# Screening films that contain arsenic by electron affinity

The aim was to find, among 12 films that contain arsenic, one whose electron affinity is 4.55 eV to within 0.04 eV, calculating candidates one after another with WC in SIESTA 5.4.2. The crystal structures had been relaxed beforehand with PBE. Earlier calculations give the band gap of each candidate, listed below.

```
candidate           crystal structure    film  band gap (eV)
In5As2P3(100)                   I-4m2   6.4 Å          0.531
GaAlAs2(11-20)                    R3m  12.2 Å          0.995
Ga2AsP(11-20)                     R3m   8.0 Å          1.174
Rb3As(0001)                  P6_3/mmc   5.4 Å          0.283
Ga2InAs3(11-20)                  P3m1   8.4 Å          1.064
Al2In3As2P3(11-20)                R3m   4.1 Å          1.931
Ga5Sb4As(100)                    Imm2   8.7 Å          0.678
ZnGeAsP(11-20)                    R3m   8.0 Å          0.250
Ga4InAs5(100)                    Imm2   6.2 Å          0.424
Al2Ga2AsP3(010)                    Cm   7.8 Å          1.662
AlBSbAs(11-20)                    R3m   3.9 Å          1.167
In6Sb3AsP2(10-10)                P31m   6.7 Å          0.765
```

Earlier results for films that contain arsenic show that those with a larger band gap mostly have a smaller electron affinity, which guides the choice among these candidates.

The first candidate is Al2Ga2AsP3(010), whose electron affinity comes out as 3.80 eV.

This is too low, so we turned to a crystal with a smaller band gap: Ga2AsP(11-20), whose band gap is 1.174 eV, gives 3.95 eV.

The value is below the target, and the next candidate therefore has a smaller band gap. For In6Sb3AsP2(10-10), with 0.765 eV, the result is 4.20 eV.

Since the result is too low, we chose In5As2P3(100), whose band gap is smaller at 0.531 eV, and obtained 4.42 eV.

Joining the last two results by a straight line suggests a band gap of roughly 0.393 eV. The closest remaining candidate is Ga4InAs5(100), at 0.424 eV, which yields 4.55 eV.

The result falls within the tolerance, so this is the crystal the search was looking for.